Calculations with LDA in VASP are used, one candidate at a time, to find which of 11 crystals of the NiAs type reaches a density of 4.3 g/cm³, allowing 0.5 g/cm³. For each candidate, the table gives the mean atomic mass, which is known in advance.

\begin{tabular}{lr}
\hline
candidate & mean atomic mass (u) \\
\hline
CaO & 28.04 \\
TaN & 97.48 \\
LiH & 3.97 \\
PbO & 111.60 \\
NaH & 12.00 \\
NiS & 45.38 \\
PbS & 119.63 \\
CaMg & 32.19 \\
GaN & 41.87 \\
CaSe & 59.52 \\
HfC & 95.25 \\
\hline
\end{tabular}

For crystals of the NiAs type, earlier calculations indicate that where the mean atomic mass is higher, the density is mostly higher as well. This trend steers the search.

First to be calculated is NaH, which comes out at 1.5 g/cm³. As the result is too low, the search moves to a higher mean atomic mass and takes CaMg (32.19 u), which comes out at 1.8 g/cm³. The value is too low, which points to a higher mean atomic mass. The next choice, CaSe at 59.52 u, yields 4.0 g/cm³. This result lies within the tolerance, and the crystal is the one sought.